Finding a crystal with a chosen bulk modulus among crystals of space group R3m

We have 10 crystals of space group R3m. We want one with a bulk modulus of 69.3 GPa, give or take 6.0 GPa. Each candidate is calculated in turn with SevenNet-0 in SevenNet 0.13.0. For each candidate, earlier calculations provide the volume per atom. These values are collected below.

| candidate | volume per atom (Å³) |
|---|---|
| MgZnCd2O4 | 14.6 |
| La2PdPtBi2 | 28.3 |
| Al5SbP2N2 | 17.4 |
| In7Au4Sb | 25.2 |
| MgZn4S5 | 20.8 |
| Zr2SnPbO6 | 15.3 |
| Si4GeSnC4 | 13.4 |
| TiTaSiC | 13.4 |
| Co3Ni3Ir | 11.7 |
| CaMnS2 | 26.6 |

Among crystals of space group R3m, a larger volume per atom mostly goes with a lower bulk modulus. Earlier results show this. It guides which candidate to try next. Starting with TiTaSiC, we obtain 184.4 GPa. The result is too high. In7Au4Sb has a larger volume per atom, namely 25.2 Å³. It comes out at 46.9 GPa. Too low. The next choice is MgZn4S5, whose volume per atom is smaller, at 20.8 Å³. Its result is 66.8 GPa. This is the crystal we wanted. No further candidates are needed.